## Biaxial strain in the (0001) plane and the minimum direct gap of Zr2SN2 (P-3m1)

Calculations with PBEsol in VASP were used to find at which biaxial strain in the (0001) plane the minimum direct gap of Zr2SN2 (P-3m1) came to 1.558 eV, within 0.010 eV. Only -1.5, 0, +1.5 and +3 % were available as settings for the runs.

The first run, at +1.5 %, gave 1.473 eV. The value was below the target. With only one run the direction was unknown, so a second run followed at −1.5 %, giving 1.670 eV. A straight line through the last two runs reached the target at about +0.2 %. The nearest available setting was 0 %, which gave 1.563 eV. Since this lay within the tolerance, the search was complete.